A target density among crystals of space group P-3m1 that contain nitrogen

This section searches 13 crystals of space group P-3m1 that contain nitrogen for one with a density of 11.13 g/cm³, to within 0.20 g/cm³. Candidates are calculated one at a time with PBE in Quantum ESPRESSO 7.5. The following table gives the mean atomic mass of each candidate, which is known beforehand.

```
candidate   mean atomic mass (u)
Li2HfN2                     44.1
Ti4W2CN                     73.1
Ti4Mo2CN                    51.2
Mn9Ag2IrN3                  63.0
Zr2SN2                      48.5
Ti4Cr2CN                    40.2
AlMoN2                      37.7
Ti2MoN3                     39.0
ZrHfN2                      74.4
Hf2TiN3                     74.5
Zr2RuN3                     54.3
ZrHfNbN3                    67.4
CaMg2N2                     23.3
```

The choice was guided by a trend seen in earlier results for crystals of space group P-3m1 that contain nitrogen, namely that a higher mean atomic mass mostly comes with a higher density.

The first candidate is Ti4Mo2CN, and its density comes out as 6.36 g/cm³.

With the result too low, ZrHfN2 is chosen next for its higher mean atomic mass of 74.4 u. It gives 10.36 g/cm³.

Since the result lies below the target, the next candidate should have a higher mean atomic mass. This is Hf2TiN3, with 74.5 u, and its calculation gives 11.18 g/cm³.

The result agrees with the target of 11.13 g/cm³ within the tolerance, and the search among the crystals ends here.